For 12 crystals that contain oxygen, the task is to find one whose minimum direct gap equals 3.5 eV within 0.2 eV, by calculating the minimum direct gap of single candidates in VASP 6.6.1 with TASK. All structures were relaxed beforehand with PBEsol, and these geometries were kept for the present calculations. The mean atomic mass is known for all candidates, as shown in the table.

| candidate | mean atomic mass (u) |
|---|---|
| MgCd5O6 (P31m) | 57 |
| SrTiO3 (R3c) | 37 |
| TaVO5 (P-1) | 45 |
| ZnCd5O6 (P31m) | 60 |
| BeO (rock salt) | 13 |
| ZnO (wurtzite) | 41 |
| PbO (rock salt) | 112 |
| SrSnO3 (R-3c) | 51 |
| CdO (wurtzite) | 64 |
| KTlO (C2/m) | 86 |
| Mg2CdO3 (I4/mmm) | 35 |
| SrZrO3 (R3c) | 45 |

In earlier results for crystals that contain oxygen, the mean atomic mass and the minimum direct gap mostly move in opposite directions: a higher mean atomic mass goes with a smaller minimum direct gap. This trend is used in selecting the next candidate.

1. A first calculation for SrZrO3 gave a minimum direct gap of 5.1 eV.
2. Since the value was above the target, ZnCd5O6 was tried next, with a higher mean atomic mass of 60 u. The result was 1.0 eV.
3. A straight line through the last two results put the target at a mean atomic mass of about 51 u. Of the remaining candidates, SrSnO3 came nearest (51 u) and gave 3.5 eV.

The target is met by SrSnO3, at 3.5 eV. The search required three runs.